Which share of In replaced by Ga gives InSb (zinc blende) the wanted volume per atom

Here is how I found the share of In replaced by Ga at which InSb (zinc blende) has a volume per atom of 33.30 Å³, to within 0.30 Å³. All runs were done with PBE in VASP. Bear in mind that the calculations can be set up at 0, 25, 50, 75 and 100 % and at no other settings.

The first run, at 100 %, gave 30.05 Å³. With the first run at the very end of the range and its value too low, there was just one direction left to go. 75 % came next and gave 31.62 Å³. On a straight line through the previous two points the target falls at about 48 %. Taking the nearest setting, 50 %, gave 33.21 Å³. This run, at 50 %, gave 33.21 Å³, which is close enough to 33.30 Å³, and so three runs were enough.